The question was which of these 13 crystals that contain scandium has a formation energy of -1.780 eV/atom, give or take 0.090 eV/atom. I ran the candidates one by one with PBE in VASP 6.6.1.

Here is the volume per atom of each candidate from earlier calculations.

| candidate | structure | volume per atom (Å³) |
|---|---|---|
| Sc2TaNbAgAu | Cm | 19.28 |
| Mg3ScAg4 | Im-3m | 19.17 |
| HoSc3V4Si4 | Pm | 17.16 |
| Sc6AlN7 | Immm | 11.14 |
| ScInO3 | C2/m | 13.06 |
| ScAlGa2O6 | R-3 | 10.23 |
| ScAgTeS | P1 | 28.90 |
| Sc3Cu2Ru | P-3m1 | 17.06 |
| Sc2Al2InN5 | C2/m | 10.65 |
| Sc3CoSiGe | Pnma | 18.24 |
| YScAl3N5 | Imm2 | 10.57 |
| ScAl2GaS6 | R3 | 18.83 |
| La2YScO6 | P3m1 | 14.54 |

Among crystals that contain scandium, a larger volume per atom mostly goes with a higher formation energy. That guides the choice here.

I started with Mg3ScAg4, which gave -0.213 eV/atom. The result was above the target. So I went to a smaller volume per atom and chose Sc6AlN7 (11.14 Å³). That gave -1.765 eV/atom. That matches -1.780 eV/atom within the tolerance. This is the one. It took two runs.